### Locating a crystal with a given ionisation energy among films that contain sodium

An ionisation energy of 4.967 eV is wanted, within 0.100 eV. The candidates are 15 films that contain sodium. Each is calculated in turn, with PBEsol in Quantum ESPRESSO.

Values of band gap from earlier calculations are available for all candidates. They are shown here.

\begin{tabular}{lrrr}
\hline
candidate & crystal structure & film & band gap (eV) \\
\hline
NaBr(110) & rock salt & 6.3 Å & 3.5 \\
Na3Li3I2Cl4(110) & P2/m & 10.4 Å & 3.3 \\
Na3VO4(100) & I-42m & 5.0 Å & 2.8 \\
NaPN2(110) & I-42d & 10.5 Å & 2.9 \\
Na3AlGeSe(010) & Ima2 & 13.8 Å & 0.5 \\
NaGaTe2(101) & I4/mcm & 15.5 Å & 0.6 \\
NaF(001) & rock salt & 6.9 Å & 5.7 \\
NaHS(100) & – & 11 Å, Na at the surface & 3.0 \\
NaLiH4N2(010) & Fdd2 & 8.4 Å & 2.3 \\
Na2LiSbO4(11-20) & P-6m2 & 3.6 Å & 0.2 \\
Na5BrCl4(11-20) & R-3m & 4.0 Å & 4.3 \\
Na2ZnGeO4(110) & C222\_1 & 10.9 Å & 2.7 \\
NaAgO(110) & half-Heusler & 3.9 Å & 0.8 \\
NaIO4(001) & I4\_1/a & 5.9 Å & 2.3 \\
RbNaF2(110) & P4/mmm & 13.2 Å & 4.6 \\
\hline
\end{tabular}

The choice is guided by earlier results for films that contain sodium. In these, a larger band gap mostly went with a higher ionisation energy. The first choice is Na3AlGeSe(010), with a result of 2.651 eV. The result is too low. A larger band gap is therefore sought. Na3Li3I2Cl4(110) is chosen (3.3 eV), and it gives 5.839 eV. The result is too high. A smaller band gap is therefore sought. NaLiH4N2(010) is chosen (2.3 eV), and it gives 4.038 eV. The last two results are joined by a straight line. It meets the target near a band gap of 2.8 eV. So Na3VO4(100) is taken, at 2.8 eV, and gives 4.561 eV. The target is placed at a band gap of about 3.2 eV by a straight line. The nearest candidate left is NaHS(100), with 3.0 eV. It gives 4.986 eV. The crystal sought has therefore been found.